The question for this entry: at which biaxial strain in the (0001) plane does the volume per atom of Li2NbBiO6 (R-3) reach 11.514 Å³, within 0.010 Å³? We answer it with PBE calculations in VASP 6.6.1. Runs are possible only at -1, -0.5, 0, +0.5 and +1 %.

The first run, at 0 %, gives 11.579 Å³. The value so far is too high. Since stretching a crystal usually gives it more volume, the next setting to try is -1 %, which gives 11.446 Å³. Fitting a straight line to the last two runs gives an estimate of about -0.49 %. We take -0.5 %, as close as we can get, and obtain 11.513 Å³. This is within the tolerance, and the search is complete after three runs.

Below is the full list of runs, in the same order as they were made.

```
strain (%)  volume per atom (Å³)
0                         11.579
-1                        11.446
-0.5                      11.513
```